The target is a density of states near the Fermi level of 0.27 states/eV per atom for TiSi (Pnma), with a tolerance of 0.01 states/eV per atom. The setting varied is biaxial strain in the (010) plane. Each run is a PBEsol calculation in VASP. Only -1.5, 0, +1.5 and +3 % can be used as settings.

The first calculation is done at 0 %. It gives 0.30 states/eV per atom. This is too high. One run does not show which way to go, so a second run is made at +3 %. It gives 0.37 states/eV per atom.

The next setting comes from a straight line through the last two runs, which gives about -1.3 %. The nearest available choice is -1.5 %. The run there gives 0.27 states/eV per atom. This lies close enough to the target of 0.27 states/eV per atom. The search stops after three runs.

The complete set of runs is tabulated here in sequence.

| strain (%) | DOS within 0.2 eV of the Fermi level (states/eV per atom) |
|---|---|
| 0 | 0.30 |
| 3 | 0.37 |
| -1.5 | 0.27 |